# Adjusting the pressure to reach a target mean nearest-neighbour distance in Ta3SeI7 (P6_3mc)

Our goal is a mean nearest-neighbour distance of 2.68 Å for Ta3SeI7 (P6_3mc), within 0.01 Å, and the setting we can change is the pressure. We find it by running PET-MAD-S 1.6+D3(BJ) calculations in UPET 0.3.1. To answer this, we work with a short list of settings: 0, 2, 4 and 8 GPa. No other settings can be used for the runs.

The search starts at 0 GPa, where the result is 2.74 Å.
At this point the result is too high. Here a basic fact helps us: pressure usually brings the atoms closer together. Following it, we choose 4 GPa for the next run and obtain 2.71 Å.
A linear estimate from the last two runs puts the target at about 8.0 GPa. The nearest setting we can use is 8 GPa, which gives 2.68 Å.
This is close enough to the target of 2.68 Å, so the search ends after three runs.